### Exercise: adjusting the pressure to set the minimum direct gap of BaF2 (fluorite)

At what pressure does the minimum direct gap of BaF2 (fluorite) reach 7.37 eV, to within 0.02 eV? We answer this with calculations using LDA in ABINIT. The runs are restricted to 0, 4, 8 and 12 GPa, and no other settings can be used.

Starting at 8 GPa, we obtain 7.31 eV. The value is too low. A second run, at 4 GPa, is needed to see which direction helps, and it gives 7.10 eV. The last step went the wrong way, so the next run is on the other side, at 12 GPa. It gives 7.41 eV. Although 7.37 eV falls between the results for 8 GPa and 12 GPa, neither is close enough, and there is no setting between them to try. We therefore report 12 GPa, at 7.41 eV, as the closest. Interpolating linearly between the two suggests the target would be reached at about 10.4 GPa.